The aim is to find the biaxial strain in the (11-20) plane at which the density of Zr4HfCN4 (R-3m) reaches 8.44 g/cm³, within 0.02 g/cm³. This is determined by calculations with LDA in VASP 6.6.1. No settings other than 0, +1, +2 and +3 % are accessible to calculation.

A first calculation at 0 % gives a value of 8.66 g/cm³. At this stage the result was too high. It is known that stretching a crystal usually lowers its density. Accordingly, the search moved to +1 %, where the calculated value was 8.55 g/cm³. A straight line through the last two runs reaches the target at about +2.0 %. The nearest available setting, +2 %, gives 8.44 g/cm³. This result lies within the tolerance, and the search ended.